The aim is to find the biaxial strain in the (10-10) plane at which ScInS2 (P6_3/mmc) has a band gap of 0.608 eV, to within 0.006 eV. Calculations were carried out with r2SCAN in the unnamed plane-wave code. The setting may take the values -1, -0.5, 0, +0.5 and +1 % and no others.

A first calculation at 0 % gives a value of 0.672 eV. Being above the target, the first value does not by itself indicate how to proceed, so −0.5 % is tried next and gives 0.639 eV. A linear estimate from the last two results places the target near −0.97 %, so the next run is made at −1 %, yielding 0.606 eV. This result is close enough to the target, within the stated tolerance, and the search ends at this point.